This section describes a search among 12 crystals that contain tin for a maximum atomic spin moment of 0.89 μB, with a tolerance of 0.03 μB. Calculations are performed with LDA in CP2K 2026.2, one candidate at a time. The crystal structures used here had been relaxed beforehand with PBE+D3(BJ).

The following table lists the density of states near the Fermi level of every candidate, as known from earlier calculations.

```
candidate,DOS within 0.2 eV of the Fermi level (states/eV per atom)
VSn2S6 (C2/m),0.45
VSnSe4 (C2/m),0.60
VSnSe4 (P-3m1),0.45
VSn2S6 (P-3m1),0.30
VSnSe2S2 (P3m1),0.39
VSn2Se3S3 (Cm),0.37
VSnSeS3 (Cm),0.52
VSn2Se3S3 (P3m1),0.27
VSn2Te3Se3 (P3m1),0.89
VSnSeS3 (P3m1),0.28
VSnSe4 (P2/m),0.57
VSnSe2S2 (Pm),0.48
```

For crystals that contain tin, it is known from earlier results that a higher density of states near the Fermi level is mostly accompanied by a smaller maximum atomic spin moment. This trend is used to select the next candidate.

A first calculation is made for VSnSe4 (P-3m1), yielding 1.55 μB.

A higher density of states near the Fermi level is sought in the next candidate because the last result lies above the target. This leads to VSnSe4 (C2/m), with 0.60 states/eV per atom, which gives 0.90 μB.

This crystal is therefore accepted as the one looked for, and the search is concluded.